The aim is to find which of 8 crystals of space group P-6m2 that contain selenium has a lattice parameter a of 3.91 Å, within 0.01 Å. The lattice parameter a is calculated with PBE+D3(BJ) in CP2K, one candidate at a time. Each candidate's mean atomic mass is known beforehand and appears in the following table.

| candidate | mean atomic mass (u) |
|---|---|
| Ga2SeS | 63 |
| GaSe | 74 |
| GaInSe2 | 86 |
| In2SeS | 85 |
| GaInTeSe | 98 |
| GaTlTeSe | 120 |
| Al2SeS | 41 |
| GaInSeS | 74 |

Earlier results for crystals of space group P-6m2 that contain selenium indicate that the mean atomic mass and the lattice parameter a mostly rise together. Candidates with a higher mean atomic mass are therefore expected to have a larger lattice parameter a. For the first candidate, GaSe, the calculated lattice parameter a is 3.79 Å. The value falls short of the target. The next choice is GaInSe2, which has a higher mean atomic mass of 86 u, and the calculation gives 3.91 Å. This crystal meets the target of 3.91 Å within the tolerance, and the search ends after two runs.